## Searching crystals that contain tungsten for a target density of states near the Fermi level

Among 8 crystals that contain tungsten, one with a density of states near the Fermi level of 0.48 states/eV per atom to within 0.03 states/eV per atom is sought. Each candidate in turn is calculated with PBE in CP2K. The geometries come from an earlier relaxation with PBEsol. The mean atomic mass of each candidate is already known and is listed below.

```
candidate	structure	mean atomic mass (u)
NbWSi4	Cmmm	64.8
Re7W	Pmmm	185.9
Ti4WC5	R-3m	43.5
VWSi4	Cmmm	57.9
PtRuW6	P4/mmm	174.9
Ba2FeWO6	Fm-3m	61.0
TiCu2W	P4/mmm	89.7
W2Mo5	R-3m	121.1
```

The choice of candidates rests on earlier results for crystals that contain tungsten: in these, a higher mean atomic mass usually comes with a higher density of states near the Fermi level.

The first candidate is Ba2FeWO6, whose density of states near the Fermi level comes out as 0.22 states/eV per atom.

To raise the value, a crystal with a higher mean atomic mass is needed. TiCu2W, with 89.7 u, gives 1.01 states/eV per atom.

A straight line through the last two results puts the target at a mean atomic mass of about 70.4 u. Among the crystals left, NbWSi4 comes nearest, with 64.8 u, and it gives 0.25 states/eV per atom.

After three runs, the search closes without a crystal of the required kind. The rule applied throughout, together with the values obtained, points to a mean atomic mass between 64.8 u and 89.7 u, yet no remaining candidate lies in that range. Of the computed crystals, NbWSi4 comes nearest, with 0.25 states/eV per atom.